# Looking among barium-doped crystals for one with a given maximum gap near the Fermi level

Which of these 12 barium-doped crystals has a maximum gap near the Fermi level of 5.531 eV, give or take 0.200 eV? One candidate at a time, HSE06 calculations in the unnamed plane-wave code answer that. From earlier calculations, the distance to the site's neighbours of each candidate is already known:

```json
[
  {"candidate": "SrTiO3", "crystal structure": "I4/mcm", "defect": "Ba-doped, cell of 40 atoms", "mean distance to neighbours (Å)": 2.3236},
  {"candidate": "K2Ge2Pb2O7", "crystal structure": "P-3", "defect": "Ba-doped, cell of 39 atoms", "mean distance to neighbours (Å)": 2.7628},
  {"candidate": "SrGa2Te4", "crystal structure": "Cccm", "defect": "Ba-doped, cell of 28 atoms", "mean distance to neighbours (Å)": 3.5841},
  {"candidate": "Sr2GeO4", "crystal structure": "Ama2", "defect": "Ba-doped, cell of 28 atoms", "mean distance to neighbours (Å)": 2.5366},
  {"candidate": "ZrO2", "crystal structure": "P4_2/nmc", "defect": "Ba-doped, cell of 48 atoms", "mean distance to neighbours (Å)": 2.5687},
  {"candidate": "Na2Ge3P3", "crystal structure": "C2/m", "defect": "Ba-doped, cell of 32 atoms", "mean distance to neighbours (Å)": 3.4747},
  {"candidate": "SrSiO3", "crystal structure": "cubic perovskite", "defect": "Ba-doped, cell of 40 atoms", "mean distance to neighbours (Å)": 2.6338},
  {"candidate": "HfSiO4", "crystal structure": "I4_1/amd", "defect": "Ba-doped, cell of 48 atoms", "mean distance to neighbours (Å)": 2.4607},
  {"candidate": "MgO2", "crystal structure": "Pa-3", "defect": "Ba-doped, cell of 48 atoms", "mean distance to neighbours (Å)": 2.5296},
  {"candidate": "CaWO4", "crystal structure": "I4_1/a", "defect": "Ba-doped, cell of 24 atoms", "mean distance to neighbours (Å)": 2.6596},
  {"candidate": "Hf3N4", "crystal structure": "I-43d", "defect": "Ba-doped, cell of 28 atoms", "mean distance to neighbours (Å)": 2.6648},
  {"candidate": "KNbO3", "crystal structure": "Amm2", "defect": "Ba-doped, cell of 30 atoms", "mean distance to neighbours (Å)": 2.8077}
]
```

For barium-doped crystals, earlier results suggest that a larger distance to the site's neighbours usually comes with a smaller maximum gap near the Fermi level, so the choice follows that trend.

I began with Ba-doped Na2Ge3P3 and got a maximum gap near the Fermi level of 1.520 eV.

Too low. Moving to a smaller distance to the site's neighbours, the next candidate is Ba-doped SrSiO3 at 2.6338 Å, giving 4.648 eV.

Based on a straight line through the previous two results, a distance to the site's neighbours of about 2.3964 Å should do it. That makes Ba-doped HfSiO4 (2.4607 Å) the best choice left, and it gives 5.830 eV.

From a linear estimate, the target should be near a distance to the site's neighbours of 2.5045 Å. Among the remaining crystals, Ba-doped MgO2 (2.5296 Å) is closest and gives 5.778 eV.

That is too high, so a crystal with a larger distance to the site's neighbours comes next: Ba-doped ZrO2, whose distance to the site's neighbours is 2.5687 Å. It gives 5.449 eV.

Close enough: this is the crystal that was wanted.